# Screening crystals that contain molybdenum by formation energy

A formation energy of -0.12 eV/atom, within 0.03 eV/atom, is sought among 11 crystals that contain molybdenum. The formation energy of each candidate is obtained separately from a PBEsol calculation in GPAW. Values of the mean nearest-neighbour distance from earlier calculations are available for all candidates and are shown below.

```json
[
  {"candidate": "TaMo2", "structure": "I4/mmm", "mean nearest-neighbour distance (Å)": 2.729},
  {"candidate": "Nb2MoSi6", "structure": "C222", "mean nearest-neighbour distance (Å)": 2.550},
  {"candidate": "WMo5C6", "structure": "Amm2", "mean nearest-neighbour distance (Å)": 2.179},
  {"candidate": "ZrHfMoSi6", "structure": "P2", "mean nearest-neighbour distance (Å)": 2.579},
  {"candidate": "Mg2CrMoO8", "structure": "Amm2", "mean nearest-neighbour distance (Å)": 1.754},
  {"candidate": "Ta2Mo3", "structure": "R-3m", "mean nearest-neighbour distance (Å)": 2.725},
  {"candidate": "ScMoC2", "structure": "P6_3/mmc", "mean nearest-neighbour distance (Å)": 2.185},
  {"candidate": "PtMoGe", "structure": "I4mm", "mean nearest-neighbour distance (Å)": 2.723},
  {"candidate": "HfVMoC2", "structure": "R3m", "mean nearest-neighbour distance (Å)": 2.116},
  {"candidate": "ZrTiMo4N6", "structure": "P-3m1", "mean nearest-neighbour distance (Å)": 2.155},
  {"candidate": "TaWMo", "structure": "I4mm", "mean nearest-neighbour distance (Å)": 2.734}
]
```

Earlier results for crystals that contain molybdenum point to a tendency for the formation energy to be higher when the mean nearest-neighbour distance is larger, and the search makes use of this.

1. The calculation for ZrHfMoSi6, the first candidate, yields a formation energy of -0.59 eV/atom.
2. To bring the result up, a crystal with a larger mean nearest-neighbour distance is needed, and TaWMo, with a mean nearest-neighbour distance of 2.734 Å, gives -0.15 eV/atom.

With this the result falls inside the tolerance, which identifies the crystal that was looked for.